Identifying a crystal with a given minimum direct gap among crystals of space group Pnnm

The aim was to find, among 14 crystals of space group Pnnm, a crystal whose minimum direct gap equals 1.2 eV to within 0.1 eV. Each candidate was calculated in turn using r2SCAN in VASP 6.6.1.

For reference, the previously calculated formation energy of each candidate is given in the table.

| candidate | formation energy (eV/atom) |
|---|---|
| SiGe | 0.0270 |
| LaAuO2 | −2.2957 |
| LaAuS2 | −1.6208 |
| Cs2O | −1.0794 |
| RuAs2 | −0.4631 |
| MgB2C2 | −0.2773 |
| FeTe2 | −0.0833 |
| SiSn | 0.1264 |
| RuSb2 | −0.2925 |
| RuP2 | −0.6885 |
| LaAuSe2 | −1.4797 |
| GaHO2 | −1.7208 |
| LaAuTe2 | −1.1512 |
| OsSb2 | −0.0838 |

For crystals of space group Pnnm, previous calculations indicate that those with a higher formation energy mostly have a smaller minimum direct gap, and the next candidate was chosen on this basis.

The first candidate, LaAuS2, gave a minimum direct gap of 1.9 eV. With the result above the target, the search moved to Cs2O, whose formation energy is higher at −1.0794 eV/atom, and obtained 1.6 eV. A linear estimate based on the two latest results puts the target near a formation energy of −0.3575 eV/atom. The nearest remaining candidate is RuSb2, with −0.2925 eV/atom, which yielded 0.6 eV. Joining the last two results by a straight line gives a formation energy of approximately −0.7646 eV/atom for the target. The candidate nearest to this, RuP2 (−0.6885 eV/atom), returned 1.1 eV. This crystal thus satisfies the target of 1.2 eV and concludes the search.